For SiGe (zinc blende), the question is which thickness of a hydrogen-capped film with (110) faces brings the electron affinity to 3.45 eV, within 0.02 eV. This is answered by calculations with PBE in Quantum ESPRESSO 7.5. The calculations start from structures that had been relaxed with PBEsol. Runs are limited to 5.9, 9.8, 13.8 and 17.7 Å, and no intermediate settings are available.

We begin at 5.9 Å, which gives 3.18 eV. A value that is too low at the outermost setting leaves only one direction for the search. The next run therefore used 13.8 Å, and the value obtained was 3.54 eV. The target lies between the results at 5.9 Å and 13.8 Å, so the next run is at 9.8 Å, between them. It gives 3.44 eV. This agrees with the target of 3.45 eV within the tolerance, and the search ends after three runs.